# A target maximum zone-centre phonon frequency without LO shift among crystals that contain lead

To find a crystal with a maximum zone-centre phonon frequency without LO shift of 117 cm⁻¹, within 10 cm⁻¹, among 9 crystals that contain lead, we calculate the maximum zone-centre phonon frequency without LO shift of the candidates one by one, with revPBE+D3(BJ) in CP2K 2026.2. The following table lists the volume per atom for each candidate, taken from earlier calculations.

```
candidate	structure	volume per atom (Å³)
Cd2PbSe2S	I-4m2	30.8
SnPbAsP	R3m	32.2
SnPbBiP	R3m	37.1
SiPbAs2	R3m	27.3
GePbAs2	R3m	29.1
TlPbBr3	cubic perovskite	40.2
Si3Ge2PbC2	P3m1	17.2
SnPbSbP	R3m	35.6
CdPbTeSe	P3m1	35.6
```

For crystals that contain lead, earlier results suggest that where the volume per atom is larger, the maximum zone-centre phonon frequency without LO shift is mostly lower. That points us toward the next candidate.

We start with SnPbSbP, which gives 356 cm⁻¹.

Since the value is too high, we pick a candidate with a larger volume per atom. That is TlPbBr3, at 40.2 Å³, which yields 114 cm⁻¹.

The value for TlPbBr3, 114 cm⁻¹, meets the target of 117 cm⁻¹, and we needed two runs in total.